The task is to determine the shear strain between [001] and [110] that brings the maximum zone-centre phonon frequency without LO shift of CoSi2 (fluorite) to 356.4 cm⁻¹ within 0.6 cm⁻¹. All runs use LDA in CP2K 2026.2. Only the settings 0, +1.5, +3 and +4.5 % can be run.

Run 1 at 0 %: 347.7 cm⁻¹. Result of the first run, made at an extreme setting: too low. This leaves settings on one side only. +3 % is run next and gives 356.4 cm⁻¹. The target of 356.4 cm⁻¹ is met within tolerance, and the search stops here.